We seek, among 15 crystals of space group Pm-3m, one whose longitudinal speed of sound is 4.8 km/s within 0.2 km/s, calculating the longitudinal speed of sound of one candidate at a time with CHGNet 0.3.0 in the chgnet package. Already available for all candidates is the mean atomic mass:

```
candidate	mean atomic mass (u)
Sr3BiAs	109.35
Ba3PbO	127.04
MgCd3O4	53.19
Mg3NiO4	24.45
Hf4CN3	96.00
HfRh3B	99.61
Sr3PbO	97.21
Sr3BiP	100.56
Pb4TeSe3	149.16
Mg3CdO4	31.17
KNa3H4	14.01
CeRh3B	91.93
Mg3ZnO4	25.29
Sr3BiN	97.17
Hf4C3N	95.50
```

Earlier results for crystals of space group Pm-3m show that those with a higher mean atomic mass mostly have a lower longitudinal speed of sound. This guides the choice among the candidates.

First candidate: Sr3PbO, with a longitudinal speed of sound of 3.6 km/s. Too low. Next candidate, lower in mean atomic mass: CeRh3B (91.93 u), with 4.9 km/s. This crystal is the one sought, and the search ends.